Using Quantum ESPRESSO at the PBEsol level, we search for the strain along [001] under uniaxial stress at which the band gap of ZrHfO4 (P-4m2) equals 4.268 eV within 0.008 eV. All calculations were performed on structures previously relaxed at the PBE level. The set of settings at which runs were possible comprises -1.6, -0.8, 0, +0.8 and +1.6 % and no others.

We begin at 0 %, which gives 4.233 eV.
This value is too low, and since a single run does not indicate the direction of change, a second run is made at −1.6 %. It gives 4.089 eV.
The result departed further from the target, so +0.8 %, on the other side, is tried next. It returns 4.264 eV.
This falls within the tolerance, and the search is accordingly concluded.